Calculations with PET-MAD-S 1.6 in UPET are used to find out at which share of Si replaced by Ge the lattice parameter b of PdPt2IrSi4 (Pm) equals 3.5493 Å, within 0.0030 Å. Only the following settings are available for runs: 0, 6.25, 12.5 and 25 %.

At 0 %, the starting point, the result is 3.5281 Å.

An initial calculation at the limit of the range gave a value below the target. Only settings in one direction are therefore left, and 6.25 % follows with 3.5363 Å.

From a straight line through the last two points we estimate 16.2 %. The closest setting available is 12.5 %, giving 3.5440 Å.

Not far enough yet. The next setting along the same direction is 25 %, and it gives 3.5579 Å.

The available settings 12.5 % and 25 % are neighbours, and the target of 3.5493 Å lies between their results, yet neither result is within the tolerance. The closest of the two is 12.5 %, with 3.5440 Å. A straight line between the two results reaches the target at about 17.3 %.